# Control of the product of resistivity and mean free path of WSi2 (I4/mmm) through the strain along [001] under uniaxial stress

Calculations with the unnamed plane-wave code at the PBEsol level were used to find the strain along [001] under uniaxial stress for which the product of resistivity and mean free path of WSi2 (I4/mmm) lies within 0.4 ×10⁻¹⁶ Ω m² of 48.9 ×10⁻¹⁶ Ω m². I could run the calculations only at the following settings: -1.5, 0, +1.5 and +3 %.

At 0 %, the first calculation yielded 47.8 ×10⁻¹⁶ Ω m². As the result was below the target and its direction of change was not yet known, I tried -1.5 % next and obtained 48.8 ×10⁻¹⁶ Ω m². This falls within the tolerance, and the search was complete.